### Which pressure brings KZnF3 (cubic perovskite) to the wanted minimum direct gap

The question was at which pressure the minimum direct gap of KZnF3 (cubic perovskite) reaches 7.187 eV, within 0.050 eV. I answered it with r2SCAN calculations in GPAW. For the setting itself, the options are limited to 0, 3, 6 and 12 GPa.

Starting at 0 GPa, the calculation gave 6.607 eV. Because the starting run was at the edge of the settings and fell short, the candidates narrowed to one side. Running 3 GPa gave 6.903 eV. The last two runs, joined by a straight line, point to roughly 5.9 GPa. I used 6 GPa, the closest available, and it gave 7.169 eV. This lands close enough to the target of 7.187 eV, and the search ended after three runs.